# Selecting one of the crystals of space group Cmmm by its volume per atom

I am looking for a crystal among 12 crystals of space group Cmmm whose volume per atom is 19.4 Å³, give or take 1.0 Å³. Each candidate is calculated separately with PBE in VASP 6.6.1. The mean atomic mass is already known for every candidate and is listed below.

```
candidate	mean atomic mass (u)
Si3SnO8	27.58
Al3BN2	19.96
CdH2	38.14
Br	79.90
MgSnO4	34.50
ScB2Sb3	71.98
CrGaO4	30.95
CaAl4O	27.33
SiB	19.45
Ba2CdB2	81.74
Ti3Ta5	131.04
Al4GaRu2	54.26
```

For crystals of space group Cmmm, earlier results link a higher mean atomic mass to a larger volume per atom in most cases. That guided which candidate I took.

For MgSnO4, the first candidate, I get 12.3 Å³.

That is too low, so the next candidate should have a higher mean atomic mass. I chose Al4GaRu2, whose mean atomic mass is 54.26 u. It gives 23.3 Å³.

A straight line through the last two results puts the target at a mean atomic mass of about 47.25 u. Of the remaining candidates, CdH2 comes nearest (38.14 u), and it gives 19.6 Å³.

This crystal meets the criterion, so I stopped after three runs.